Goal: a static permittivity of 19.22 (tolerance 0.20) for MgZrTiO5 (Cmc2_1), by adjusting the pressure. Method: PBEsol in the unnamed plane-wave code. In this setup, runs are possible only at 0, 2, 4 and 8 GPa.

Starting point: 0 GPa, result 21.54.

I started at the end of the available range and got a value that was too high. That leaves only the settings on one side, and I continued with 4 GPa, which gave 19.35.

At 4 GPa I obtained 19.35, which meets the target. In total I needed two runs.